We wanted to find the strain along [100] under uniaxial stress at which the mean nearest-neighbour distance of MoO3 (Cmcm) came to 1.7990 Å, within 0.0007 Å, and answered this with rev-vdW-DF2 calculations in VASP. Runs could be carried out only at -2, -1, 0, +1 and +2 %, so the search was restricted to these settings.

The search started with a run at 0 %, which gave 1.8019 Å.

Given a value that was too high, and given that stretching a crystal usually moves its atoms apart, the search moved to −2 %. The calculation returned 1.7957 Å.

According to a straight line through the two latest points, the target lay near −0.9 %. A run at −1 %, as close to this as possible, gave 1.7987 Å.

This was within the tolerance of the target, and the search ended after three runs.